From a set of 10 crystals that contain germanium, a crystal with a band gap of 6.856 eV (tolerance 0.200 eV) is sought. The calculations are carried out with PBE0 in VASP, for one candidate at a time. The structural parameters on which these values rest were obtained in an earlier relaxation with PBEsol. Each candidate is listed below with its previously known mean atomic mass.

\begin{tabular}{lrr}
\hline
candidate & structure & mean atomic mass (u) \\
\hline
Mg3SiGe2N6 & P31m & 28 \\
Si5Ge3 & Cm & 45 \\
Si2Ge3Sn3 & Pmm2 & 79 \\
Mg4Si2GeSnN8 & P1 & 29 \\
GeS2 & P3\_221 & 46 \\
Si3GeO8 & Immm & 24 \\
Si4GeSn & C222\_1 & 51 \\
LiTaGeO5 & C2/c & 43 \\
Ti4Ni4SiGe3 & P-43m & 56 \\
Si4GeSn & Pmma & 51 \\
\hline
\end{tabular}

Previous results for crystals that contain germanium suggest that the band gap is mostly smaller when the mean atomic mass is higher, and the candidates are chosen accordingly. The search begins with GeS2, for which the calculated band gap is 3.576 eV. This lies below the target. With its lower mean atomic mass of 24 u, Si3GeO8 is calculated next and gives 6.717 eV. The result is within the tolerance, and the search ends with this crystal.